### Identifying a crystal with a specified minimum optical phonon frequency among crystals of space group Imm2

Calculations with PBEsol in the unnamed plane-wave code were used to find which of 13 crystals of space group Imm2 has a minimum optical phonon frequency of 54.25 cm⁻¹, within 4.00 cm⁻¹. We calculated one candidate at a time.

For each candidate, the bulk modulus has been calculated previously. The values are collected below.

| candidate | bulk modulus (GPa) |
|---|---|
| ZrNb2CN2 | 295 |
| Zn3TeSeS | 63 |
| Ga5AsP4 | 82 |
| AlGaInAs3 | 65 |
| TaMoN2 | 368 |
| TiVGe2 | 143 |
| TiTaWC3 | 336 |
| Al3As2P | 77 |
| Ga5AsP3N | 92 |
| HfTaWC3 | 327 |
| Cd2HgSeS2 | 58 |
| Si2Ge3Sn | 70 |
| Zr3Ge3N8 | 182 |

For crystals of space group Imm2, earlier results indicate that the minimum optical phonon frequency is mostly higher where the bulk modulus is higher. The choice of candidates follows this trend. Cd2HgSeS2 was calculated first and gave a minimum optical phonon frequency of 29.93 cm⁻¹. The last result fell short of the target. We therefore moved to a higher bulk modulus and calculated TiVGe2 (143 GPa), obtaining 120.25 cm⁻¹. From the last two results, a linear estimate puts the target at a bulk modulus of roughly 81 GPa. Among those left, Ga5AsP4 is nearest with 82 GPa. It yielded 72.08 cm⁻¹. Drawing a straight line through the last two results gives a bulk modulus of about 59 GPa for the target. We chose Zn3TeSeS, at 63 GPa, and obtained 55.19 cm⁻¹. It is therefore the crystal that was looked for. The search required four runs.